## Selecting from crystals of three elements by formation energy

The search covers 16 crystals of three elements and seeks a formation energy of -2.213 eV/atom, within 0.100 eV/atom, using PBE+U in VASP for one candidate after another.

Each candidate already has a calculated volume per atom from earlier work, listed here:

| candidate | structure | volume per atom (Å³) |
|---|---|---|
| Eu3GaCo3 | Cmcm | 21.88 |
| V5Hg3O14 | P31m | 15.58 |
| NiS2O5 | C2/c | 12.94 |
| NbVO4 | Pbcn | 11.35 |
| LaCrO3 | Pnma | 12.27 |
| Eu2MnZn4 | P4/nmm | 21.91 |
| Gd3NiGe2 | Pnma | 23.25 |
| Gd2InAg2 | P4/mbm | 25.04 |
| ScNiO3 | Pnma | 11.42 |
| Gd2MgPd2 | P4/mbm | 23.19 |
| V3AuO8 | P2_1/m | 13.05 |
| Mn4Sn4O13 | F-43m | 11.74 |
| EuPt2B | P6_222 | 17.46 |
| MnPbO2 | R-3m | 14.55 |
| Fe5O2F8 | P2_1 | 12.20 |
| CoSnO3 | R-3 | 11.79 |

Earlier results for crystals of three elements show that those with a larger volume per atom mostly have a higher formation energy. This guides the choice of candidates.

The first result, for Eu2MnZn4, is -0.095 eV/atom. Too high. A candidate with a smaller volume per atom follows, namely ScNiO3 at 11.42 Å³, and yields -2.237 eV/atom. The crystal therefore fits the target, which ends the search.